The aim is to find which of 13 crystals that contain silicon has a minimum direct gap of 5.50 eV to within 0.20 eV. Candidates are taken one at a time and calculated with PBEsol in FLEUR. The crystal structures had been relaxed with HSE06 before these calculations. The mean atomic mass is known beforehand for all candidates and is given in the following table.

| candidate | mean atomic mass (u) |
|---|---|
| HfSiO4 (I4_1/amd) | 45 |
| SrSiO3 (cubic perovskite) | 33 |
| Lu2CdSiO6 (R-3) | 59 |
| SiSn (P6_3mc) | 73 |
| La2CdSiO6 (R-3) | 51 |
| SiGe2SnO8 (Immm) | 35 |
| Zr2HfSiC4 (P3m1) | 55 |
| SiO2 (rutile) | 20 |
| Cu2HgSiS4 (I-42m) | 61 |
| SiC (P3m1) | 20 |
| RuSi (P2_13) | 65 |
| SiGe (zinc blende) | 50 |
| BaSiF6 (R-3m) | 35 |

In crystals that contain silicon, as earlier results show, the minimum direct gap mostly decreases as the mean atomic mass becomes higher. This served as our guide in the search.

The search begins with Cu2HgSiS4. Its minimum direct gap is 0.42 eV. The result is below the target. We therefore pick SiO2, whose mean atomic mass is lower at 20 u, and obtain 5.62 eV. This is the crystal we were looking for, so the search ends here.